### The pressure at which Na2AsPH8O10 (Pm) reaches a target lattice parameter b

The question here is which pressure sets the lattice parameter b of Na2AsPH8O10 (Pm) to 6.8792 Å, within 0.0100 Å, and we answer it with PBEsol calculations in VASP 6.6.1. Only the settings 0, 3, 6 and 9 GPa are open to calculation.

The search begins at 0 GPa, where the result is 6.9929 Å.

So far the result is too high, and pressure usually shortens the lattice parameters. The search therefore continues with 6 GPa and obtains 6.8535 Å.

Since the results at 0 GPa and 6 GPa bracket the target, the next run is at 3 GPa, between the two. It gives 6.9090 Å.

Neither 3 GPa nor 6 GPa gives a result within the tolerance, although the target of 6.8792 Å lies between them and no setting exists in between. The nearest result belongs to 6 GPa, with 6.8535 Å, and a straight line through both results meets the target at approximately 4.6 GPa.

All runs discussed above appear below, listed in the order in which they ran.

```
pressure (GPa),b (Å)
0,6.9929
6,6.8535
3,6.9090
```